Using PET-OMat-S in UPET, candidates from 12 crystals that contain manganese are calculated one after the other until one has a mean nearest-neighbour distance within 0.020 Å of 2.695 Å. Already available for every candidate is the mean atomic mass, listed here.

| candidate | mean atomic mass (u) |
|---|---|
| MnFeNi2 (Pmmm) | 57 |
| MnFe2Ni5Pd4 (Pmm2) | 74 |
| MnAlGa2 (Heusler) | 55 |
| Mn2SeS (C2/m) | 55 |
| MnPb (P2_13) | 131 |
| Mn6AlGa (Cmmm) | 53 |
| Na6MnO4 (P6_3mc) | 23 |
| Ca4Sc2Mn2O11 (P4/mmm) | 28 |
| MgMn2Se3 (Cmcm) | 62 |
| MnCoTe2 (P-3m1) | 92 |
| MnFeNi5Pd (Amm2) | 64 |
| MnAlInCu (P4mm) | 65 |

Among crystals that contain manganese, a higher mean atomic mass has mostly gone with a larger mean nearest-neighbour distance in earlier results, so the choice is made with that in mind.

First candidate: Ca4Sc2Mn2O11, with a mean nearest-neighbour distance of 2.065 Å. Since this falls short, a candidate with a higher mean atomic mass is chosen: MnCoTe2 (92 u), which returns 2.694 Å. Found it. This crystal meets the tolerance after two runs.